# Crystals that contain indium: identification of a crystal with a target bulk modulus

The task is to find which of 11 crystals that contain indium has a bulk modulus of 167.29 GPa, within 6.00 GPa. The bulk modulus is calculated for one candidate at a time with PET-MAD-S 1.6 in UPET. Values of volume per atom for each candidate, from earlier calculations, are listed below.

```
candidate	structure	volume per atom (Å³)
Ga2InB2N5	I-4m2	9.57
CuInS2	P-4m2	21.20
AlGaIn2Sb4	Pmm2	32.02
Al2GaInP4	Pm	21.69
Ga4In6SbAs3P6	Pm	25.16
AlGaInAs2P	Pm	23.78
Al2GaInBP5	R3m	19.65
YIn4N5	R-3m	12.93
In3BN4	P-43m	12.41
In3Sb2P	P3m1	31.73
In2BN3	Cmc2_1	11.32
```

For crystals that contain indium, earlier results indicate that a larger volume per atom mostly goes with a lower bulk modulus. The next candidate is chosen on this basis.

First run: AlGaInAs2P, with a bulk modulus of 65.72 GPa. Since the value is below the target, YIn4N5 is chosen next for its smaller volume per atom of 12.93 Å³. It yields 178.58 GPa. The result exceeds the target. The next candidate has a larger volume per atom: Al2GaInBP5 (19.65 Å³), which gives 84.72 GPa. The search ends without a match. Based on the results so far and the selection rule, the wanted crystal should have a volume per atom between 12.93 Å³ and 19.65 Å³, but none of the remaining candidates falls in that range. The closest result was that of YIn4N5, at 178.58 GPa.